# A crystal with a chosen effective electron mass among crystals of space group Cm

Among 12 crystals of space group Cm, which one has an effective electron mass of 0.250 mₑ to within 0.010 mₑ? I find out by calculating candidates one by one with WC, in GPAW. Before these calculations I relaxed the crystal structures with a different method, PBE. Earlier calculations give the following values of minimum direct gap for the candidates.

```
candidate   minimum direct gap (eV)
In2GeSnO7                     1.430
YAl2InN4                      1.730
Cd6Te5S                       0.343
Sc2AlGaN4                     1.488
In2SiGeO7                     2.101
AlGa3O6                       2.410
HfIn2GeO7                     2.279
AlGa3In2N6                    0.964
Sc3InO6                       3.432
Sc2AlGaO6                     3.584
Ga5AsP4                       1.180
BiSbTe2Se                     0.331
```

Earlier results for crystals of space group Cm show that those with a larger minimum direct gap mostly have a larger effective electron mass, and I use this to guide the choice. The first candidate is Ga5AsP4, and its effective electron mass comes out as 0.078 mₑ. That is too low, so I turn to a crystal with a larger minimum direct gap: AlGa3O6, whose minimum direct gap is 2.410 eV. It gives 0.256 mₑ. This crystal fits 0.250 mₑ, and it ends the search after two runs.